# Required biaxial strain in the (11-20) plane for a target in-plane stress in AlB3N4 (P3m1)

Task: find the biaxial strain in the (11-20) plane at which the in-plane stress of AlB3N4 (P3m1) reaches −8.802 GPa, within 2.000 GPa. Calculations use PBE in GPAW. Runs are possible at -2, -1, +1 and +2 % only.

The first run is at +1 %. It gives 7.426 GPa. The last result was too high. The next step follows because more stretching needs more tensile stress. It is −2 %, which gives −16.532 GPa. A straight line through the last two runs reaches the target at about −1.0 %. The nearest available setting is −1 %. It gives −8.002 GPa. The result is close enough to −8.802 GPa. The search ends here, after three runs.